We search 12 crystals that contain sulfur for one with a band gap of 1.391 eV within 0.070 eV, calculating the band gap with HSE06 in Quantum ESPRESSO for one candidate at a time. The structures come from a prior relaxation with r2SCAN.

Each candidate's mean atomic mass, known in advance, appears in the table below.

```
candidate  structure  mean atomic mass (u)
MgZn2CdS4       P3m1                 49.46
ZnS         wurtzite                 48.72
HgS         wurtzite                116.33
ZnCd3S4        P-43m                 66.36
ZrS2          Pca2_1                 51.78
Ba2HfS4       I4/mmm                 83.06
BaSr3S6         Imm2                 59.26
CuCSN         P6_3mc                 30.41
Cs5KS6          Amm2                 74.67
ZnHgS2         P-4m2                 82.52
CaWS4         I4_1/a                 58.69
Ag5PS4Cl2       Amm2                 64.12
```

In earlier results for crystals that contain sulfur, the band gap is mostly smaller where the mean atomic mass is higher. This guides which candidate we examine next.

We start with MgZn2CdS4, whose band gap comes out at 2.652 eV. Since the result is too high, the next candidate has a higher mean atomic mass. For ZnHgS2 (82.52 u), we obtain 1.393 eV. The result identifies this crystal as the one sought.